### Worked example: tuning the mean nearest-neighbour distance of Mo (bcc) through the thickness of a film with (110) faces

For Mo (bcc), we look for the thickness of a film with (110) faces at which the mean nearest-neighbour distance comes to 2.6664 Å, allowing a deviation of 0.0070 Å. Each run uses PET-MAD-S 1.6 in UPET 0.3.1. Calculations are available only at the following settings: 4.5, 8.9, 13.4 and 17.9 Å.

At 8.9 Å, the first result is 2.6349 Å. Because the result is too low and one run gives no direction, we add a run at 13.4 Å, which yields 2.6705 Å. This is within the tolerance, so the search ends.